We search for the pressure that sets the volume per atom of MoSi2 (I4/mmm) to 13.161 Å³ within 0.020 Å³. Each run uses SCAN in VASP 6.6.1. Calculations are available only at 0, 2.5, 5 and 7.5 GPa.

At 0 GPa, the first calculation yields 13.315 Å³. The result to date is too high. The next step follows from the fact that pressure lowers the volume per atom. Setting 5 GPa gives 13.025 Å³. A linear estimate from the last two runs points to about 2.7 GPa. We run the closest available setting, 2.5 GPa. This yields 13.165 Å³. It matches 13.161 Å³ within the tolerance. The search ends after three runs.